## Search for the share of In replaced by Al at which GaIn3N4 (Pm) reaches a target bulk modulus

It is to be determined at which share of In replaced by Al the bulk modulus of GaIn3N4 (Pm) reaches 146.2 GPa, within 3.0 GPa. This is answered by calculations with PBE in VASP. The available settings are limited to 0, 33.3, 66.7 and 100 %, and no runs are possible at other values.

The search is started at 66.7 %, where 166.3 GPa is found. Because a single run gives no indication of how the setting should be changed to lower the value, a second run is performed at 33.3 %. The result is 144.5 GPa. This result is accepted as within the tolerance, and the search is concluded. Interpolating between the calculated points, the setting for exactly 146.2 GPa is estimated to be about 35.9 %.